**Which biaxial strain in the (100) plane gives ZrSi2GeO8 (C2) the required density**

Rigid-ion Morse calculations in LAMMPS locate the biaxial strain in the (100) plane that gives ZrSi2GeO8 (C2) a density of 2.98 g/cm³, within 0.01 g/cm³. We can run calculations only at -4.5, -3, -1.5 and 0 %.

The search begins at −3 %, which gives 3.16 g/cm³. The current result is too high, and stretching a crystal usually lowers its density. The search therefore tries −1.5 % next and obtains 3.08 g/cm³. The linear estimate from the last two runs puts the target near +0.4 %. We run the closest setting, 0 %, and get 2.99 g/cm³. That meets the target of 2.98 g/cm³ within the tolerance, and the search stops.

The table below gives the full sequence of runs, in the order in which we made them.

\begin{tabular}{lr}
\hline
strain (\%) & density (g/cm³) \\
\hline
-3 & 3.16 \\
-1.5 & 3.08 \\
0 & 2.99 \\
\hline
\end{tabular}